The search covers 12 crystals that contain phosphorus, with a target shear modulus of 78.2 GPa and a tolerance of 2.0 GPa. The shear modulus of one candidate at a time is calculated with PET-MAD-S 1.6+D3(BJ) in UPET. For each candidate, the formation energy from previous calculations is given in the table below.

| candidate | formation energy (eV/atom) |
|---|---|
| GaRu2P (P2_1) | −0.523 |
| IrPS (Pmn2_1) | −0.890 |
| AlIn5P6 (Pm) | −0.410 |
| Zn2PI (R3m) | −0.458 |
| Ga3In3Sb2P4 (Cm) | −0.303 |
| Al2B3As2P3 (Cm) | −0.250 |
| PTeI (P3m1) | −0.086 |
| AlGaInP3 (P3m1) | −0.503 |
| AlInAsP (P3m1) | −0.456 |
| AlIn4Sb2P3 (R3m) | −0.279 |
| In6SbAsP4 (Cm) | −0.316 |
| Ga6In6Sb9As2P (P1) | −0.236 |

As a guide, earlier data on crystals that contain phosphorus show that the shear modulus is mostly lower for those whose formation energy is higher.

The first candidate is PTeI, with a calculated shear modulus of 15.9 GPa. Since the value falls short of the target, a crystal with a lower formation energy is chosen next. This is AlGaInP3, at −0.503 eV/atom, which gives 41.2 GPa. The value lies below the target, so IrPS, whose formation energy is lower at −0.890 eV/atom, is calculated next. It gives 112.5 GPa. The value lies above the target, so GaRu2P, whose formation energy is higher at −0.523 eV/atom, is calculated next. It gives 77.7 GPa. This matches the target within the tolerance, so this crystal is the one sought.